## Tuning the ionisation energy of InCuSe2 (I-42d) by thickness of a film with (110) faces

At which thickness of a film with (110) faces does the ionisation energy of InCuSe2 (I-42d) come to 5.005 eV, within 0.010 eV? We answer this with revPBE+D3 calculations in GPAW 26.7.0. We take the crystal structures as relaxed with PBEsol and do not relax them again. Runs are available at 4.1, 6.1, 8.2 and 10.2 Å and at no other setting.

A first calculation at 4.1 Å gives 5.163 eV. The opening run at the edge of the range returns a value above the target. That leaves settings on one side only, and 6.1 Å comes next, with a result of 4.999 eV. The run at 6.1 Å gives 4.999 eV, which meets the target of 5.005 eV. The search takes two runs.